# Finding the strain along [001] under uniaxial stress that gives NbNO (P2_1/c) the wanted volume per atom

The question addressed here is at which strain along [001] under uniaxial stress the volume per atom of NbNO (P2_1/c) reaches 10.88 Å³, within 0.02 Å³, and calculations with GPAW at the PBE level are used to answer it. Because runs can be performed only at -3, -1.5, 0, +1.5 and +3 %, the discussion that follows is confined to these settings.

The first run, at 0 %, gives 10.79 Å³. The result so far was too low, and since stretching a crystal usually gives it more volume, the next run used +1.5 %, which gave 10.88 Å³. Since this meets the target of 10.88 Å³ within the tolerance, the search ended here, having required two runs in all.